### Pressure as a control on the mean nearest-neighbour distance of Sr2TiSnO6 (Fm-3m)

This section traces a search for the pressure at which the mean nearest-neighbour distance of Sr2TiSnO6 (Fm-3m) equals 2.1062 Å, within 0.0030 Å, based on PBEsol calculations performed in ABINIT. No settings other than 0, 5, 10 and 15 GPa were considered in the runs.

The first run, at 0 GPa, gives 2.1245 Å.
The current value is too high, and the physics offers a clear guide here: pressure usually brings the atoms closer together. Following this, the search turns to 5 GPa, where the value is 2.1056 Å.
The value falls within the tolerance, and the search stops here, having used two runs.
Between the calculated points, exactly 2.1062 Å corresponds to roughly 4.84 GPa.